The aim is to find the share of Pd replaced by Pt for which PdTe2 (CdI2 type) has a maximum zone-centre vibration frequency of 171.17 cm⁻¹, to within 0.40 cm⁻¹. Calculations with PET-OMAD-S, carried out in UPET, serve this purpose. The set of permitted settings comprises 0, 33.3, 66.7 and 100 % and nothing beyond these.

At 0 %, the first run produces a value of 179.71 cm⁻¹. Because the initial run employed an extreme setting and its result exceeded the target, the search can continue in one direction only. The setting 33.3 % is taken next and yields 178.90 cm⁻¹. Since the previous change was in the right direction but too small, the setting is advanced to 100 %, where the result is 171.45 cm⁻¹. With this result the target of 171.17 cm⁻¹ is met within the tolerance, and the search is complete.